I looked for the share of P replaced by As at which the lattice parameter a of GaP (zinc blende) hits 5.51 Å (tolerance 0.01 Å), using PBE in VASP. Runs are only available at 0, 25, 50, 75 and 100 %.

First run at 75 %, result 5.68 Å. Too high, but one run can't show which way to move. A second run at 100 %: 5.75 Å. A straight line through the last two runs reaches the target at about 14 %. The nearest available setting is 25 %, which gives 5.56 Å. The last two runs, joined by a straight line, put the target near 5 %. The closest available, 0 %, gives 5.50 Å. That meets the target of 5.51 Å within the tolerance, so no further runs are needed.